The question: which of 14 films that contain oxygen has an electron affinity of 4.372 eV, within 0.100 eV? The electron affinity is calculated with PBEsol in CP2K, one candidate at a time. The crystal structures were relaxed beforehand with PBE. Earlier calculations give the band gap of each candidate. The table lists these values.

```
candidate         crystal structure    film  band gap (eV)
HfSnO4(010)                    Cmmm   6.9 Å            2.4
HfTiO4(100)                    C2/m  10.3 Å            2.3
InBiO3(100)                    Pnma  12.2 Å            1.8
SiGeO4(010)                      Cc   4.4 Å            4.0
Ba2HfO4(001)                 I4/mmm  20.3 Å            3.0
SiO2(100)                      P2_1   4.4 Å            5.3
KAlMo2O8(10-10)               P-3m1   4.9 Å            0.4
MgSiO3(100)                    C2/m   6.3 Å            4.7
RbBiO2(001)                    C2/c  12.6 Å            1.9
LiBiO3(11-20)                  R-3c   5.5 Å            0.4
MgZnCd2S2O2(110)               Amm2   8.7 Å            1.2
ScAlO3(001)                    C2/m   5.8 Å            3.3
ZnSnO3(0001)                    R-3  19.1 Å            1.4
LuTaO4(001)                    P2/c   5.2 Å            3.2
```

Earlier results for films that contain oxygen show a trend. Those with a larger band gap mostly have a smaller electron affinity. We use this to guide the choice.

Starting with SiO2(100), we obtain 3.051 eV. The last result is too low. So the next candidate has a smaller band gap: SiGeO4(010), at 4.0 eV. It gives 4.287 eV. This crystal is the one sought. The search took two runs.